Which of 12 crystals of space group Pmm2 that contain molybdenum comes to a volume per atom of 15.46 Å³, give or take 0.20 Å³? To find out, PBEsol calculations in VASP are run for one candidate at a time.

The following table lists the candidates with the mean atomic mass of each, taken as known.

| candidate | mean atomic mass (u) |
|---|---|
| TaNb2MoAs4 | 95.3 |
| WMo3N4 | 66.0 |
| NbCr2MoN4 | 43.6 |
| NbW2MoC4 | 75.6 |
| NbPt2Mo | 144.8 |
| TiNbMo2Si4 | 55.6 |
| TaCr2MoN4 | 54.6 |
| Ni2Pt2WMo3 | 122.4 |
| HfMoN2 | 75.6 |
| Mo2AsN | 70.2 |
| VCr2MoN4 | 38.4 |
| ReMoO6 | 47.3 |

For crystals of space group Pmm2 that contain molybdenum, earlier calculations indicate that where the mean atomic mass is higher, the volume per atom is mostly larger as well. This trend steers the search.

The calculation for TaCr2MoN4, the first candidate, yields a volume per atom of 9.13 Å³. The value is too low, which points to a higher mean atomic mass. The next choice, Ni2Pt2WMo3 at 122.4 u, yields 13.97 Å³. A linear estimate through the previous two points places the target at a mean atomic mass near 143.3 u. Of the untried candidates, NbPt2Mo with 144.8 u lies closest and comes out at 15.34 Å³. With this the result falls inside the tolerance, which identifies the crystal that was looked for.